This search determined the strain along [001] under uniaxial stress at which the transverse strain of WO3 (ReO3 type) equalled 0.042 % within 0.010 %, using SevenNet-l3i5 in SevenNet. Calculations could be carried out only at -1.6, -0.8, +0.8 and +1.6 %.

The first run, at +1.6 %, gave -0.093 %. It was known that a crystal that is stretched in one direction usually shrinks across it. As the value was too low, +0.8 % was chosen next, and it gave -0.048 %.

From the last two runs, a linear estimate placed the target at roughly -0.80 %. The nearest setting available was -0.8 %, which gave 0.049 %. The result lay within the tolerance around the target of 0.042 %, so no further run was made.